The task is to find which of 11 crystals that contain manganese has a net spin moment per atom of 2.180 μB, within 0.070 μB. We shall calculate the net spin moment per atom with r2SCAN in VASP 6.6.1, taking one candidate after another. Note for beginners: the structures were not relaxed with the same method. That step was done beforehand with PBE. Earlier calculations provide the following values of the density of states near the Fermi level for the candidates.

```
candidate    structure  DOS within 0.2 eV of the Fermi level (states/eV per atom)
MnFe4Pd3Pt2         Pm                                                      0.601
MnFe2Ni           P2/m                                                      0.742
MnFe4Ni3Pt2       P4mm                                                      0.690
MnAlCoSn         F-43m                                                      0.274
MnSnSe3             R3                                                      0.424
Mn3CrGe4            R3                                                      0.436
MnCu3Sb2          P4mm                                                      0.296
Mn6GaPbC2       P4/mmm                                                      0.583
VMnBi2           P-3m1                                                      0.563
Mn2Al4NiAg        Pmmm                                                      0.445
MnFe2Co           P4mm                                                      0.887
```

For crystals that contain manganese, earlier results suggest that the net spin moment per atom is mostly larger where the density of states near the Fermi level is higher. This is our guide in choosing the next candidate. We begin with MnSnSe3, which gives a net spin moment per atom of 0.765 μB. The result is below the target, so the next candidate should have a higher density of states near the Fermi level. We choose MnFe2Co, with 0.887 states/eV per atom, and get 2.519 μB. The last two results define a straight line that reaches the target at a density of states near the Fermi level of about 0.798 states/eV per atom. MnFe2Ni, with 0.742 states/eV per atom, is the closest of the remaining crystals, and it gives 2.349 μB. Using a linear estimate from the last two results, the target should lie at a density of states near the Fermi level of about 0.598 states/eV per atom. The nearest candidate left is MnFe4Pd3Pt2, at 0.601 states/eV per atom, which gives 1.855 μB. Fitting a straight line to the last two results, we expect the target near a density of states near the Fermi level of 0.694 states/eV per atom. We try MnFe4Ni3Pt2, the nearest remaining candidate at 0.690 states/eV per atom, and get 1.871 μB. It is worth pausing to see why we stop here. The guiding rule, together with what we have calculated, tells us that density of states near the Fermi level ought to lie between 0.690 states/eV per atom and 0.742 states/eV per atom. When we check the remaining candidates, none of them does. The best result we obtained was for MnFe2Ni, at 2.349 μB, after five runs in all.